Which biaxial strain in the (010) plane gives YTlSeO (Pmm2) a band gap of 0.46 eV, within 0.01 eV? We find out by calculation with PBE in GPAW. Only the settings -0.8, 0, +0.8 and +1.6 % are open to us.

The starting point is 0 %. There the value is 0.52 eV.

Too high so far. We cannot yet tell which way to move. The second run, at -0.8 %, yields 0.46 eV. That result is close enough to the target of 0.46 eV. The search stops here.